ZnSiP2 (chalcopyrite): band gap against uniaxial strain along z

Aim: find the uniaxial strain along z at which ZnSiP2 (chalcopyrite) has a band gap of 1.42 eV, within 0.01 eV, using PBE in the unnamed plane-wave code. Calculations can be done at 0, +0.75, +1.5, +2.25 and +3 % and at no other settings.

First run at 0 %: 1.36 eV.

The opening run took the outermost setting and fell short of the target. This leaves a single direction open. Moving to +0.75 % gives 1.43 eV.

This is within tolerance of the target, so the search ends.

An interpolation between runs gives about +0.643 % for exactly 1.42 eV.